A search among films with (11-20) faces that contain arsenic for a given electron affinity

The search covers 10 films with (11-20) faces that contain arsenic. The goal is an electron affinity of 3.795 eV, within 0.020 eV. Each candidate is calculated in turn with PBE0@PBE in GPAW. The crystal structures used here were relaxed beforehand with PBE. The table below gives the band gap of each candidate, taken from earlier calculations.

| candidate | crystal structure | film | band gap (eV) |
|---|---|---|---|
| Al2SbAs(11-20) | R3m | 4.2 Å | 3.0 |
| Al5Ga5Sb4As6(11-20) | – | 10 Å, Sb at the surface | 1.6 |
| Ga3AlAs4(11-20) | P3m1 | 10.1 Å | 2.5 |
| GaAlAs2(11-20) | – | 10 Å, As at the surface | 2.1 |
| Al2GaAsP2(11-20) | P3m1 | 3.9 Å | 3.5 |
| CaCd2As2(11-20) | P-3m1 | 4.5 Å | 2.2 |
| AlIn2AsP2(11-20) | P3m1 | 8.3 Å | 2.7 |
| AlInAs2(11-20) | R3m | 8.4 Å | 2.5 |
| Al3As2P(11-20) | P3m1 | 4.0 Å | 3.5 |
| Al8SbAs4P2N(11-20) | – | 8 Å, N at the surface | 2.6 |

Among films with (11-20) faces that contain arsenic, those with a larger band gap mostly have a smaller electron affinity. Earlier results show this. The search uses it. First comes Ga3AlAs4(11-20), with an electron affinity of 3.371 eV. The value is too low. So the next pick is GaAlAs2(11-20), whose band gap is smaller, at 2.1 eV. It gives 3.790 eV. GaAlAs2(11-20) meets the target with 3.790 eV. That took two runs.